### A survey of films with (110) faces for a prescribed ionisation energy

The search covers 13 films with (110) faces, of which one with an ionisation energy of 4.760 eV, to within 0.080 eV, is required. Each candidate is calculated individually with PBEsol in Quantum ESPRESSO.

For each candidate, the band gap has been determined in earlier calculations. These values are collected below.

| candidate | crystal structure | film | band gap (eV) |
|---|---|---|---|
| Sn4PbSe5(110) | I4/mmm | 6.0 Å | 0.553 |
| Cs2PdF6(110) | Fm-3m | 6.3 Å | 2.340 |
| Sn2IF3(110) | Cmcm | 4.1 Å | 2.753 |
| InN(110) | zinc blende | 8.8 Å | 0.446 |
| GaInP2(110) | I-42d | 8.0 Å | 1.231 |
| CdTe(110) | zinc blende | 11.4 Å | 1.275 |
| BeTe(110) | zinc blende | 17.8 Å | 1.445 |
| SiSn(110) | zinc blende | 10.6 Å, H-capped | 0.983 |
| AlCuSe2(110) | I-42d | 3.9 Å | 2.452 |
| SiC(110) | zinc blende | 12.3 Å, H-capped | 1.692 |
| NaLaS2(110) | I4_1/amd | 6.1 Å | 1.922 |
| InSb(110) | zinc blende | 4.6 Å | 1.034 |
| NaCl(110) | rock salt | 7.9 Å | 4.366 |

Previous results for films with (110) faces indicate that the ionisation energy is mostly higher where the band gap is larger. This relation informs the selection.

The first candidate is Sn4PbSe5(110), for which the ionisation energy comes out as 3.990 eV. The result lies below the target. A candidate with a larger band gap is therefore selected, namely BeTe(110), at 1.445 eV, and its calculation yields 5.202 eV. A linear estimate from the last two results suggests a band gap of roughly 1.120 eV. Among the candidates left, InSb(110) (1.034 eV) is nearest, and its calculation yields 4.802 eV. This crystal thus satisfies the criterion, and the search ends here.